Here the search runs over 13 crystals of space group Pmm2. The aim is a mean nearest-neighbour distance of 2.4877 Å, within 0.0080 Å, and each candidate is calculated separately with PBEsol+D3 in SIESTA 5.4.2. For every candidate the mean atomic mass is already known, and the table below lists it.

| candidate | mean atomic mass (u) |
|---|---|
| AlGaIn2Sb4 | 102 |
| ZnHgTeSe | 118 |
| Ga6Sb2As3P | 76 |
| Cd4Te3S | 108 |
| In6Sb2As3P | 99 |
| GaInSbP | 84 |
| Zn4Te3S | 85 |
| Hg4Te3S | 152 |
| Al6Sb2As3P | 55 |
| MgGa2GeN4 | 37 |
| MgHgTeSe | 108 |
| GaIn3Sb3P | 101 |
| AlInBiAs | 106 |

Earlier results for crystals of space group Pmm2 show that those with a higher mean atomic mass mostly have a larger mean nearest-neighbour distance. This guides the choice of the next candidate. The first candidate is GaInSbP, whose mean nearest-neighbour distance comes out as 2.5217 Å. Since the value is too high, the next candidate is Ga6Sb2As3P, with a lower mean atomic mass of 76 u. Its result is 2.4870 Å. Ga6Sb2As3P meets the target with 2.4870 Å, after two runs.